## Finding the strain along [100] under uniaxial stress at which Al2In2S5O (C2) reaches a target transverse strain

We look for the strain along [100] under uniaxial stress at which Al2In2S5O (C2) has a transverse strain of 0.70 %. A difference of 0.07 % is allowed. The runs use PET-OMAD-S+D3(BJ) in UPET 0.3.1. The available settings are -2, -1, +1 and +2 %. Runs at any other setting are not possible.

We begin with +1 % and obtain -0.34 %. With the value too low, and knowing that a crystal that is stretched in one direction usually shrinks across it, we choose -1 %. This run gives 0.34 %. Fit a straight line to the last two points. It predicts the target at about -2.1 %. So we try -2 %, which gives 0.67 %. It is within the tolerance. So three runs were enough to reach the target.

The next table gives every run from this text, from first to last.

| strain (%) | transverse strain (%) |
|---|---|
| 1 | -0.34 |
| -1 | 0.34 |
| -2 | 0.67 |